## Ti2CN (Pmm2) and biaxial strain in the (100) plane: a step-by-step search for a wanted volume per atom

The task is to find the biaxial strain in the (100) plane at which Ti2CN (Pmm2) has a volume per atom of 10.1 Å³, give or take 0.1 Å³. We use PBE in ABINIT and try one setting after another. Only -1.2, 0, +1.2 and +2.4 % are available as settings for the runs, and any answer must be chosen from among them.

To get started, we calculate at +2.4 % and obtain 10.7 Å³. With a value that is too high, we can use what physics tells us to pick the next setting. In this case stretching a crystal usually gives it more volume, which points toward 0 %, and that setting gives 10.3 Å³. The last two runs define a straight line that crosses the target at around −1.2 %. At −1.2 %, the closest setting to that, the result is 10.1 Å³. This is close enough to 10.1 Å³ to count as a match, so no further runs are needed. In total we made three runs.